Setting the density of PbS (rock salt) by share of S replaced by Se

Objective: find the share of S replaced by Se at which the density of PbS (rock salt) reaches 7.84 g/cm³, within 0.03 g/cm³. Method: PBE calculations in CP2K. The set of permitted settings is 0, 25, 50, 75 and 100 %. Runs outside this set are not possible.

At 0 %, the first result is 7.22 g/cm³. The first run used an end setting of the range and the result was too low. Only settings on one side remain. The next run uses 25 %, which gives 7.38 g/cm³. The last two runs, joined by a straight line, give an estimate of about 97 %. The next run is at 100 %, the nearest setting available, and gives 7.82 g/cm³. This satisfies the tolerance, so no further runs are needed. Total: three runs.